In this search, the setting that changes is the biaxial strain in the (0001) plane, and the goal is a volume per atom of 12.644 Å³ for CoCuPt (P3m1), within 0.020 Å³. All runs use PBEsol in GPAW. The calculations can only be carried out at a fixed set of settings, namely -1.6, -0.8, 0, +0.8 and +1.6 %.

Starting at -0.8 %, the calculation returns 12.525 Å³. With the current result too low, physics offers a clear hint: stretching a crystal usually gives it more volume. Following that hint, the search moves to +0.8 %, which gives 12.773 Å³. A straight line through the last two runs reaches the target at about -0.03 %. The nearest available setting is 0 %, which gives 12.649 Å³. This result is within the tolerance, which brings the search to an end.